For 13 crystals of space group Cmmm that contain palladium, the question is which one has a Young's modulus of 128 GPa within 4 GPa. Runs use PET-OMat-S with UPET, one crystal at a time.

The table lists the formation energy of every candidate, taken from earlier calculations.

| candidate | formation energy (eV/atom) |
|---|---|
| LaPd2Pt3 | -0.69 |
| FeCoPd2 | -0.01 |
| FePd3 | -0.07 |
| In3Ni2Pd | -0.28 |
| Al2GaPd2Pt | -0.77 |
| CoNiPd2 | 0.05 |
| Ni9PdPt2 | -0.04 |
| CoNi4PdSi12 | -0.35 |
| Y2AlGaPd8 | -0.81 |
| CaZn4Pd | -0.42 |
| CoNiPdPt | 0.01 |
| CuPd3 | -0.07 |
| Fe4Co3Pd | -0.01 |

The candidates are crystals of space group Cmmm that contain palladium. Earlier results for crystals of space group Cmmm that contain palladium indicate that a higher formation energy mostly comes with a higher Young's modulus, and this guides which candidate is tried.

The first candidate is CoNiPd2, with a Young's modulus of 194 GPa. The next candidate, CaZn4Pd, has a lower formation energy of -0.42 eV/atom and gives 88 GPa. Drawing a straight line through the last two results gives a formation energy near -0.24 eV/atom. In3Ni2Pd, with -0.28 eV/atom, is the closest left and gives 114 GPa. Too low: the search moves to a higher formation energy, choosing CuPd3 (-0.07 eV/atom). The result is 130 GPa. CuPd3 comes out at 130 GPa, within tolerance, and the search ends after four runs.